The biaxial strain in the (11-20) plane at which Zr2Nb3C2N3 (R3m) has a volume per atom of 11.2 Å³ (tolerance 0.1 Å³) is determined from a series of r2SCAN calculations with VASP 6.6.1. Calculations are available only at -2, -1, 0, +1 and +2 %.

The search begins at 0 % with a result of 11.5 Å³.
The result is too high. The next setting, −2 %, was taken on the side indicated by the fact that stretching a crystal usually gives it more volume. It gave 11.2 Å³.
This satisfies the tolerance for the target value 11.2 Å³, and the search ends after two runs.